Searching crystals that contain phosphorus for the desired Young's modulus

This section follows a search through 10 crystals that contain phosphorus for a Young's modulus of 79 GPa, with a tolerance of 5 GPa, where each candidate was calculated in turn with PET-OMat-S in UPET. Earlier calculations give the formation energy of every candidate, and these values are collected in the following table.

```
candidate      structure  formation energy (eV/atom)
Al2GaIn5Sb2P6       Fmm2                      -0.259
CdGePN              P3m1                       0.085
In4Sb3P             P3m1                      -0.101
CaFe2AsP            I4mm                      -0.688
Al3BAsP3            Pmm2                      -0.337
Au2As2P             C2/m                      -0.012
CaMnFeP2           I-4m2                      -0.833
Ti2V2Si4As3P        I4mm                      -0.533
Al2In3P5           I-4m2                      -0.373
Li8Ga2Au4AsP          Pm                      -0.541
```

The choice of candidates was guided by a trend seen earlier for crystals that contain phosphorus: where the formation energy is higher, the Young's modulus is mostly lower.

Starting with CaFe2AsP, the calculation yields 148 GPa.

Since the result lies above the target, the next candidate has a higher formation energy. It is Al2In3P5, at -0.373 eV/atom, and it gives 94 GPa.

A linear estimate based on the last two results suggests a formation energy of about -0.285 eV/atom. The nearest remaining candidate is Al2GaIn5Sb2P6, at -0.259 eV/atom, with a result of 76 GPa.

This is the crystal the search was looking for, so no further candidates were examined.